The aim is to find the strain along [001] under uniaxial stress that brings the volume per atom of GaIn2Sb2P (I-4m2) to 29.249 Å³, within 0.020 Å³. This is done by a sequence of calculations with PET-OMAD-S in UPET. The settings open to calculation are restricted to -2, -1, 0, +1 and +2 %.

At 0 %, the first run yields 29.328 Å³. The value obtained so far is too high. Since stretching a crystal usually gives it more volume, the next run is made at -2 %, which gives 29.154 Å³.

From a straight line through the two most recent results, the target is expected at about -0.9 %. At -1 %, the closest setting available, 29.238 Å³ is obtained. This value lies within the tolerance of the target, so the search is concluded after three runs.

The complete set of runs discussed above is given in the table that follows, arranged in the order of execution.

| strain (%) | volume per atom (Å³) |
|---|---|
| 0 | 29.328 |
| -2 | 29.154 |
| -1 | 29.238 |